To determine which of 11 films with (100) faces has an ionisation energy of 5.605 eV (tolerance 0.100 eV), successive HSE06@PBE calculations were performed in GPAW 26.7.0, one candidate at a time. The crystal structures used in these calculations had previously been relaxed with PBE. The table below gives the band gap of every candidate as known from previous calculations.

<table>
<tr><th>candidate</th><th>crystal structure</th><th>film</th><th>band gap (eV)</th></tr>
<tr><td>ZrO2(100)</td><td>I4_1/amd</td><td>4.0 Å</td><td>5.971</td></tr>
<tr><td>Nb2O5(100)</td><td>C2/m</td><td>19.4 Å</td><td>3.383</td></tr>
<tr><td>HfO2(100)</td><td>Pca2_1</td><td>5.3 Å</td><td>5.891</td></tr>
<tr><td>GaPO4(100)</td><td>I-4</td><td>10.0 Å</td><td>4.962</td></tr>
<tr><td>Ga6AsP5(100)</td><td>C2</td><td>17.6 Å</td><td>1.698</td></tr>
<tr><td>AlGa2Sb2As(100)</td><td>Imm2</td><td>6.4 Å</td><td>0.597</td></tr>
<tr><td>Ga2SeS2(100)</td><td>Imm2</td><td>5.6 Å</td><td>2.690</td></tr>
<tr><td>Ge4Se5S3(100)</td><td>C2</td><td>10.2 Å</td><td>2.147</td></tr>
<tr><td>CsLiTeO4(100)</td><td>I-4</td><td>6.0 Å</td><td>4.920</td></tr>
<tr><td>GaIn2P3(100)</td><td>I-4m2</td><td>8.2 Å</td><td>1.903</td></tr>
<tr><td>MgGeO3(100)</td><td>C2/m</td><td>11.6 Å</td><td>3.383</td></tr>
</table>

For films with (100) faces, previous calculations indicate that those with a larger band gap mostly also have a higher ionisation energy, and the next candidate was chosen on this basis.

The search started with Nb2O5(100), yielding 7.064 eV. Since the value was too high, Ga6AsP5(100) was calculated next, its band gap of 1.698 eV being smaller. The result was 5.639 eV. As the value lies within the tolerance, this is the crystal sought, found after two runs.